**Finding the strain along [1-100] under uniaxial stress at which GaIn5Se5S (P3m1) reaches a given volume per atom**

A value of the strain along [1-100] under uniaxial stress is looked for at which the volume per atom of GaIn5Se5S (P3m1) lies within 0.03 Å³ of 27.82 Å³. The calculations are done in Quantum ESPRESSO 7.5 with PBE+D3(BJ). Calculations can be run only at the following settings: -1.5, 0, +1.5 and +3 %.

To begin with, a calculation is made at 0 %. It gives 27.99 Å³.

A value that is too high has been obtained. As stretching a crystal usually gives it more volume, the next run is made at −1.5 %. This run yields 27.81 Å³. The target is therefore met within the tolerance, and the search ends here after two runs.